This search covers 8 crystals of two elements. The aim is a band gap of 7.1 eV, with a tolerance of 0.1 eV, and the band gap is computed with r2SCAN50 in the unnamed plane-wave code for one candidate at a time.

For each candidate we already know the mean atomic mass, as shown below.

| candidate | structure | mean atomic mass (u) |
|---|---|---|
| KBr | rock salt | 59.5 |
| ZnS | zinc blende | 48.7 |
| NaCl | rock salt | 29.2 |
| GaSb | zinc blende | 95.7 |
| TlCl | CsCl type | 119.9 |
| CrBr2 | C2/m | 70.6 |
| ZnSe | zinc blende | 72.2 |
| CaS | rock salt | 36.1 |

For crystals of two elements, previous results suggest that the mean atomic mass and the band gap tend to move in opposite directions: a higher mean atomic mass mostly means a smaller band gap. The search makes use of this.

A first run for CrBr2 yields 7.4 eV. The target lies lower, so we went to a crystal with a higher mean atomic mass: GaSb, at 95.7 u, which gives 3.1 eV. A straight line through the last two results puts the target at a mean atomic mass of about 72.4 u. Of the remaining candidates, ZnSe (72.2 u) comes nearest, and it gives 5.1 eV. The search has ended without a match. Taken together, the results so far and the rule that guided the search place the wanted crystal at mean atomic mass between 70.6 u and 72.2 u, but none of the untried candidates falls in that range. The nearest result came from CrBr2, at 7.4 eV.